At which share of In replaced by Sc does the density of InN (rock salt) reach 7.454 g/cm³, within 0.200 g/cm³? I answered this with MS2 calculations in VASP 6.6.1. I have 0, 25, 50, 75 and 100 % to choose from when setting up runs, and nothing in between.

At 75 % the result is 5.396 g/cm³. The value is below the target. To see which direction raises it, I ran 50 % next and got 6.466 g/cm³. The linear estimate from the last two points is about 27 %. I ran the closest available setting, 25 %, and got 7.499 g/cm³. That is within the tolerance, so the search ends here.